The pressure at which LuVO4 (I4_1/amd) attains a specified volume per atom

This brief records a search for the pressure that brings the volume per atom of LuVO4 (I4_1/amd) to 12.191 Å³, to within 0.040 Å³, using PET-OMAD-S as implemented in UPET. Only the settings 0, 3, 6 and 9 GPa are accessible to the calculations.

The first run, at 9 GPa, gives 11.996 Å³.

At this stage the result is too low. It is known that pressure lowers the volume per atom. The search therefore moves to 3 GPa, where the value is 12.464 Å³.

On a linear estimate from the last two runs, about 6.5 GPa is required. The run at 6 GPa, closest to this, gives 12.184 Å³.

With this result inside the tolerance, the search stops.

The runs described above are collected in the table that follows, ordered as they were performed.

```
pressure (GPa),volume per atom (Å³)
9,11.996
3,12.464
6,12.184
```